Here the task is to tune the biaxial strain in the (111) plane until the maximum zone-centre phonon frequency without LO shift of LaAlO3 (cubic perovskite) is 674.39 cm⁻¹, within 4.00 cm⁻¹. The runs are done with PET-OMat-S in UPET. The settings you can choose from are -2, -1, 0, +1 and +2 %, and nothing in between can be run.

Our first run is at 0 %. The result is 645.32 cm⁻¹. We are below the target. To find out which direction helps, we run at -1 % as well, which gives 672.30 cm⁻¹. That meets the target of 674.39 cm⁻¹ within the tolerance, and the search ends.